Finding a crystal with a set minimum direct gap among crystals of two elements

The question is which of 10 crystals of two elements has a minimum direct gap of 3.66 eV, within 0.30 eV. I answer it by calculating the candidates one after another with HSE06 in VASP. Before these calculations, the structures had been relaxed with r2SCAN.

Here is the mean atomic mass of every candidate, known in advance.

| candidate | structure | mean atomic mass (u) |
|---|---|---|
| MgO2 | Pa-3 | 18.8 |
| In6Se7 | P2_1/m | 95.5 |
| CdO | R3m | 64.2 |
| HfO2 | P4_2/nmc | 70.2 |
| HfO2 | rutile | 70.2 |
| MgF2 | rutile | 20.8 |
| SiO2 | P3_221 | 20.0 |
| ZrS2 | P2_1/c | 51.8 |
| HgP2 | P2_1/c | 87.5 |
| SiGe | P6_3mc | 50.4 |

For crystals of two elements, the minimum direct gap is mostly smaller where the mean atomic mass is higher, according to earlier results. This guided my choice. First I calculated HgP2, and the minimum direct gap is 0.91 eV. The value is too low. So the next pick is CdO, whose mean atomic mass is lower, at 64.2 u. It gives 1.06 eV. The value is below the target. I therefore chose SiGe, with its lower mean atomic mass of 50.4 u, and got 1.36 eV. Since the result is too low, I moved to MgF2, whose mean atomic mass is lower at 20.8 u. The result is 9.52 eV. None of my four runs produced the crystal I was after. The results and the search rule place its mean atomic mass between 20.8 u and 50.4 u, and no untried candidate on my list has a value there. The closest was SiGe, with 1.36 eV.